**Minimum direct gap of Mo2Se3S (single layer) as a function of biaxial strain in its plane**

The task is to find the biaxial strain in its plane at which the minimum direct gap of Mo2Se3S (single layer) reaches 1.92 eV, within 0.02 eV. GLLB-SC calculations in GPAW 26.7.0 provide the answer. Before these runs, r2SCAN relaxes each crystal structure. The available runs cover -1.6, -0.8, 0, +0.8 and +1.6 % and no settings in between.

At 0 %, the first run yields 2.03 eV.

Too high. Since one point does not fix the direction, a second run at +0.8 % follows and yields 1.92 eV. The result lies within the tolerance, which ends the search after two runs.